Which pressure gives AgSiB (P6_3/mmc) the required change in volume per atom

The task is to find the pressure at which the change in volume per atom of AgSiB (P6_3/mmc) reaches -2.9 %, within 0.4 %. PBEsol calculations in VASP provide the answer. We can run calculations only at 2.5, 5, 7.5 and 10 GPa.

At 10 GPa, the first run yields -7.3 %. Because the first run sits at an end of the range and falls short, the search continues on the one remaining side. Setting 7.5 GPa follows and yields -5.8 %.

The straight line through the two latest runs hits the target at about 2.7 GPa. We take 2.5 GPa, the nearest setting, and obtain -2.1 %. The target lies between the results at 2.5 GPa and 7.5 GPa, so the next run uses 5 GPa, between them. It gives -4.1 %. No setting meets the tolerance. The target of -2.9 % lies between the results for the neighbouring settings 2.5 GPa and 5 GPa, but neither result comes close enough. The nearer one is 2.5 GPa, with -2.1 %, and a straight line between the two results reaches the target at about 3.5 GPa.